## Searching cadmium-doped crystals for a chosen substitution energy

The aim is to find, among 13 cadmium-doped crystals, a crystal with a substitution energy of 3.51 eV, allowing 0.20 eV. Calculations with MACE-MPA-0 in MACE are done for one candidate after another.

Earlier calculations provide the change in volume per atom for all of the candidates, summarised in the table that follows.

```
candidate    crystal structure                                                             defect  change in volume (%)
Ga4In2Sb3P3               Pmm2                                         Cd-doped, cell of 24 atoms                  −0.6
AlInBAs3                  P3m1                                         Cd-doped, cell of 24 atoms                  −0.4
LiPt2              cubic Laves                                         Cd-doped, cell of 24 atoms                   0.8
KFeTe2                    C2/c  Cd-doped, +3% biaxial strain in the (010) plane, cell of 32 atoms                   0.7
Ga3Sn                       Cm                                         Cd-doped, cell of 32 atoms                   0.9
In4CuAg3Te8                P-4                                         Cd-doped, cell of 32 atoms                  −0.1
GaAl3N4                     Pm                                         Cd-doped, cell of 32 atoms                   2.4
AlCuRu            half-Heusler                                         Cd-doped, cell of 24 atoms                   1.8
YAlO3                     R-3c                                         Cd-doped, cell of 40 atoms                   5.6
Al3In2AsP4                Imm2                                         Cd-doped, cell of 30 atoms                   0.1
TiAl                    P4/mmm                                         Cd-doped, cell of 32 atoms                   0.9
Al3GaIn2N6                P3m1                                         Cd-doped, cell of 48 atoms                   1.3
Li7Sn2                    Cmmm                                         Cd-doped, cell of 36 atoms                   1.3
```

Within cadmium-doped crystals, earlier results link a larger change in volume per atom to a higher substitution energy in most cases, which offers a guide for the search.

1. We begin with Cd-doped YAlO3, for which the calculation gives 7.81 eV.
2. This is too high, so a crystal with a smaller change in volume per atom is chosen next: Cd-doped GaAl3N4, with a change in volume per atom of 2.4 %. It gives 4.62 eV.
3. As the value is too high, the next candidate should have a smaller change in volume per atom. For Cd-doped AlCuRu, with 1.8 %, the calculation gives 1.38 eV.

After three runs, the search closes without finding the crystal it was looking for. Judging from the results and the guiding rule, that crystal should have a change in volume per atom somewhere between 1.8 % and 2.4 %, yet no remaining candidate lies in this interval. The nearest value obtained was 4.62 eV, for Cd-doped GaAl3N4.